For InAg3O2 (Cmme), the question is which pressure gives a volume per atom of 17.11 Å³, to within 0.20 Å³. It is answered with r2SCAN calculations in the unnamed plane-wave code. The available settings are limited to 0, 2, 4, 6 and 8 GPa.

The first run, at 6 GPa, gives 16.08 Å³.

So far the value is too low. It is known that pressure lowers the volume per atom. Accordingly, 4 GPa is tried next and gives 16.67 Å³.

By a linear estimate the target lies at about 2.5 GPa. The nearest setting is 2 GPa, and it returns 17.49 Å³.

Neither 2 GPa nor 4 GPa, adjacent among the available settings, lands within the tolerance of the target value, though 17.11 Å³ lies between their results. Closest: 2 GPa, giving 17.49 Å³. Interpolating linearly gives roughly 2.9 GPa.

The table below gives every run, in chronological order.

| pressure (GPa) | volume per atom (Å³) |
|---|---|
| 6 | 16.08 |
| 4 | 16.67 |
| 2 | 17.49 |